### Tuning the volume per atom of Ti2N (I4_1/amd) by biaxial strain in the (100) plane

For Ti2N (I4_1/amd), the biaxial strain in the (100) plane is sought at which the volume per atom equals 12.348 Å³ within a tolerance of 0.040 Å³. The calculations use PBEsol in VASP 6.6.1. At settings other than -2, -1, 0, +1 and +2 %, no runs could be done.

At +1 %, the first calculation yields 12.526 Å³. It is known that stretching a crystal usually gives it more volume. With the current value too high, the search therefore moves to −1 %, where the result is 12.162 Å³.

A linear estimate from the last two results places the target near 0.0 %. The run is made at 0 %, the closest available setting, and yields 12.339 Å³. Since this value satisfies the tolerance, the search terminates after three runs.